# The longitudinal speed of sound of AlRu (CsCl type) as a function of pressure

We seek the pressure that brings the longitudinal speed of sound of AlRu (CsCl type) to 6.91 km/s. The tolerance is 0.03 km/s. Calculations use PBEsol in VASP. Calculations are available only at 0, 3, 6 and 12 GPa.

The first run, at 0 GPa, gives 6.83 km/s.

The search began at an end of the available settings. That result falls short of the target. The next candidate is 3 GPa, on the only side left. It yields 6.96 km/s. Between the neighbouring settings 0 GPa and 3 GPa, the result passes through the target of 6.91 km/s. Neither setting is within the tolerance. The nearest result is 6.96 km/s at 3 GPa. By linear interpolation, the target would be reached at about 1.8 GPa.